Target for AlN (zinc blende): a maximum zone-centre phonon frequency without LO shift of 664 cm⁻¹, within 2 cm⁻¹. I vary the biaxial strain in the (001) plane and calculate each setting with PBEsol in VASP. I can only run the calculations at -1.6, -0.8, 0, +0.8 and +1.6 %.

Starting point: 0 %, giving 652 cm⁻¹.

Too low. With a single run I cannot tell the direction, so I make a second run at -1.6 %, which gives 677 cm⁻¹.

A straight line through the last two runs reaches the target at about -0.77 %. The nearest available setting is -0.8 %, which gives 664 cm⁻¹.

Close enough to 664 cm⁻¹. I stop the search after three runs.